We want to find the biaxial strain in the (10-10) plane at which MgCdSn2O6 (R3) has a minimum direct gap of 1.73 eV, give or take 0.01 eV. The runs use PBEsol in Quantum ESPRESSO 7.5. Calculations are possible at -0.75, 0, +0.75 and +1.5 %, and at no other settings.

The first run, at +1.5 %, gives 1.71 eV. With the first run at the end of the range already too low, every remaining candidate lies on one side. The workflow picks +0.75 % and obtains 1.76 eV. This search finishes without a setting inside the tolerance. The target of 1.73 eV sits between the results of the neighbouring settings +0.75 % and +1.5 %. The better of the two is +1.5 %, giving 1.71 eV, and a straight line between them meets the target at roughly +1.20 %.